For 10 crystals of space group I4mm that contain molybdenum I look for an elastic constant C11 of 296 GPa, allowing 10 GPa. The elastic constant C11 is calculated in MACE 0.3.16 with MACE-MPA-0, one candidate after another.

The following table collects the formation energies of the candidates, taken from earlier calculations.

| candidate | formation energy (eV/atom) |
|---|---|
| HfTiMoN3 | −1.30 |
| TiCu2AgMo | 0.16 |
| Ta3MoSi4Ge4 | −0.27 |
| MoSiGe | −0.30 |
| ZrTiMoN3 | −1.25 |
| ZrVMoN3 | −0.99 |
| NiMoGe | −0.01 |
| CoNiMo | 0.08 |
| AlFeMo | −0.19 |
| HfMoGe | −0.30 |

The choice is guided by a trend seen earlier for crystals of space group I4mm that contain molybdenum. Where the formation energy is higher, the elastic constant C11 is mostly lower.

For Ta3MoSi4Ge4, the first candidate, the result is 327 GPa.

Too high. I therefore pick AlFeMo, whose formation energy is higher at −0.19 eV/atom, and obtain 299 GPa.

With this result the crystal matches the target, and I stop.